Tuning the band gap of InTlSe2 (I4/mcm) by share of In replaced by Ga

At what share of In replaced by Ga does the band gap of InTlSe2 (I4/mcm) reach 1.02 eV, within 0.01 eV? To be settled by HSE06@PBE calculations in GPAW. Geometries: taken from a prior relaxation with r2SCAN. Only 0, 25, 50, 75 and 100 % can be run, and nothing else is available.

Run 1, at 50 %, gives 1.09 eV.

Since the value is too high and one run cannot show the trend, a run at 75 % follows. It gives 1.02 eV. This is close enough to 1.02 eV, so the search ends here, after two runs.